Nb3Pt (Pm-3n): adjusting biaxial strain in the (001) plane to reach a chosen volume per atom

At which biaxial strain in the (001) plane does Nb3Pt (Pm-3n) have a volume per atom of 17.3 Å³, within 0.1 Å³? We answer this question with PET-OMat-S calculations in UPET 0.3.1. The calculations are possible at -1, 0, +1 and +2 % and at no other setting.

The first run, at +2 %, gives 18.1 Å³.
So far the result is too high. We know that stretching a crystal usually gives it more volume. This points to +1 %, which yields 17.8 Å³.
A straight line through the last two runs reaches the target at about -0.7 %. The nearest available setting is -1 %, which gives 17.3 Å³.
This lies within the tolerance of the target, so the search ends after three runs.